In this section I try to find which of 13 crystals that contain titanium has a transverse speed of sound of 3.4 km/s to within 0.1 km/s, calculating the transverse speed of sound of one candidate after another with PET-MAD-S 1.6 in UPET 0.3.1. For each of the candidates, the volume per atom had already been calculated previously, and the values are listed below.

\begin{tabular}{lr}
\hline
candidate & volume per atom (Å³) \\
\hline
TiWBi2O8 (C2) & 12.85 \\
TiTaNb2 (Heusler) & 17.90 \\
TiMoN2 (Pmm2) & 9.82 \\
Ti2Ta2NbVSi12 (C2) & 13.86 \\
Ti4AlSbC2 (P-6m2) & 14.37 \\
Ti2Pt2SiGe (R3m) & 17.16 \\
Ti4TaW3C4 (Cm) & 12.71 \\
Ti2Si3C5 (R3m) & 11.43 \\
Ti8SeC2S (C222) & 15.79 \\
CaTiMoO6 (P312) & 12.55 \\
TiTaRe2 (P2/m) & 15.68 \\
HfTiMoSi6 (P2) & 14.29 \\
HfTiSe4 (Pc) & 21.66 \\
\hline
\end{tabular}

For crystals that contain titanium, earlier results indicate that a larger volume per atom usually goes together with a lower transverse speed of sound. This helped in deciding which candidate to try.

I started with HfTiMoSi6, and its transverse speed of sound comes out as 4.4 km/s.

The result is too high, which points to a larger volume per atom. The next candidate is therefore Ti2Pt2SiGe, with a volume per atom of 17.16 Å³, and it gives 2.7 km/s.

A linear estimate from the last two results places the target near a volume per atom of 15.98 Å³. Among the candidates left, Ti8SeC2S is closest at 15.79 Å³, and its result is 3.4 km/s.

With a result of 3.4 km/s, Ti8SeC2S meets the target of 3.4 km/s, and the search was completed in three runs.